We look among 10 crystals of space group P-42m for one whose elastic constant C11 is 272.46 GPa, to within 7.00 GPa. Each candidate is calculated separately with PET-MAD-S 1.6 in UPET.

Here is the mean nearest-neighbour distance of each candidate, known from earlier calculations:

| candidate | mean nearest-neighbour distance (Å) |
|---|---|
| Al4Sb2AsP | 2.50 |
| Li6WSiS8 | 2.26 |
| TaNbCu6Te8 | 2.61 |
| Ga4Sb2AsP | 2.48 |
| Cu2AuAsSe4 | 2.43 |
| B4Sb2AsP | 2.09 |
| MgZn2CdS4 | 2.38 |
| Si14GePb | 2.39 |
| Si14GeSn | 2.38 |
| ScAl5Ga2N8 | 1.92 |

In earlier results for crystals of space group P-42m, mean nearest-neighbour distance and elastic constant C11 mostly move in opposite directions: a larger mean nearest-neighbour distance, a lower elastic constant C11. That tells us where to look.

We start with Cu2AuAsSe4, which gives 81.88 GPa. Too low. So next a crystal with a smaller mean nearest-neighbour distance: ScAl5Ga2N8, whose mean nearest-neighbour distance is 1.92 Å. It gives 272.54 GPa. This crystal meets the condition, and the search ends here.